The task was to find the biaxial strain in the (001) plane that brought the volume per atom of SrTiO3 (cubic perovskite) to 12.21 Å³, within 0.05 Å³. Calculations were done with LDA in SIESTA 5.4.2. Runs were possible only at 0, +1.5, +3 and +4.5 %.

We started at 0 %, which gave 11.53 Å³. Because stretching a crystal usually gives it more volume, and the value so far was too low, we moved to +3 %. It gave 12.05 Å³. A linear estimate from the last two runs put the target near +3.9 %, so we ran at +4.5 %, the closest setting available. It gave 12.32 Å³. No setting met the tolerance. The target of 12.21 Å³ lay between the results for +3 % and +4.5 %, which are neighbouring settings, but neither was close enough. The closest was +4.5 %, at 12.32 Å³, and a straight line between the two results reached the target at about +3.9 %.

For reference, the table gives every run in the order it was made.

| strain (%) | volume per atom (Å³) |
|---|---|
| 0 | 11.53 |
| 3 | 12.05 |
| 4.5 | 12.32 |